### Selecting among films with (11-20) faces by electron affinity

Calculations with PBE+D3(BJ) in CP2K 2026.2 are used to find, among 11 films with (11-20) faces, one whose electron affinity is 2.43 eV within 0.06 eV. Candidates are taken one at a time. Each structure had first been relaxed with PBE. Values of the band gap for all candidates, obtained in earlier calculations, are collected in the table below.

```
candidate	crystal structure	film	band gap (eV)
Ga2SbAs(11-20)	R3m	6.4 Å	0.170
AlInSbN(11-20)	R3m	3.9 Å	1.471
GeSn4C3(11-20)	R3m	7.5 Å	0.399
Ga2CS(11-20)	R3m	7.0 Å	0.982
GaInAs2(11-20)	P3m1	6.3 Å	0.905
Al3B3AsN5(11-20)	–	9 Å, As at the surface	1.462
HgZnTe2(11-20)	R3m	6.8 Å	1.049
KBrO3(11-20)	R3m	9.1 Å	4.155
GaIn4Sb5(11-20)	R3m	4.6 Å	1.033
LiAlO2(11-20)	R-3m	4.2 Å	2.490
GaIn2SbAs2(11-20)	P3m1	4.4 Å	1.294
```

In earlier results for films with (11-20) faces, a smaller electron affinity was mostly found where the band gap was larger. This relation, limited to films with (11-20) faces, is used to select candidates. The search starts with Ga2SbAs(11-20), which gives 4.62 eV. Too high, so the search moves to a larger band gap. KBrO3(11-20), at 4.155 eV, yields 2.45 eV. KBrO3(11-20) meets the target with 2.45 eV.